# Screening crystals that contain tungsten for their formation energy

Which of 15 crystals that contain tungsten has a formation energy of -0.2458 eV/atom, within 0.0500 eV/atom? To find out, the formation energy is calculated with PBEsol in VASP for one candidate at a time. For every candidate we already know the mean atomic mass, as given in the following table.

| candidate | structure | mean atomic mass (u) |
|---|---|---|
| AlW3 | Fm-3m | 144.6 |
| Ta2W3 | C2/m | 182.7 |
| WSe3 | P-1 | 105.2 |
| MgWS4 | P2/c | 56.1 |
| In2W2BC | Amm2 | 103.4 |
| WO2 | rutile | 71.9 |
| Ta2WN3 | P-6m2 | 98.0 |
| NbW2MoSi8 | Cmmm | 65.1 |
| CuW | Pmma | 123.7 |
| WN | wurtzite | 98.9 |
| Zr2Ta2ReW | C2/m | 152.4 |
| WMo3N2 | Imm2 | 83.3 |
| Fe2WB4 | Immm | 48.4 |
| NbW2Mo | Pmmm | 139.1 |
| YTaWMo3 | R3m | 123.6 |

Among crystals that contain tungsten, a higher mean atomic mass mostly goes with a higher formation energy, as earlier results show. This tells us which candidates to try first.

Starting with NbW2MoSi8, we obtain a formation energy of -0.5189 eV/atom. To raise the value, the next candidate is WMo3N2, with a higher mean atomic mass, namely 83.3 u. Its result is -0.3951 eV/atom. From a straight line through the two latest results, the target should be near a mean atomic mass of 105.2 u. The nearest candidate left is WSe3, at 105.2 u, with a result of -0.0682 eV/atom. A linear estimate based on the last two points places the target at a mean atomic mass of roughly 93.3 u. We therefore calculate Ta2WN3, whose mean atomic mass of 98.0 u is closest, and obtain -0.9867 eV/atom. The result lies below the target, and we therefore turn to a crystal with a higher mean atomic mass: In2W2BC, whose mean atomic mass is 103.4 u. It gives 0.3361 eV/atom. This is too high, so the next candidate should have a lower mean atomic mass. We take WN, with a mean atomic mass of 98.9 u, and obtain -0.2308 eV/atom. This is close enough to the target of -0.2458 eV/atom, so this is the crystal we set out to find.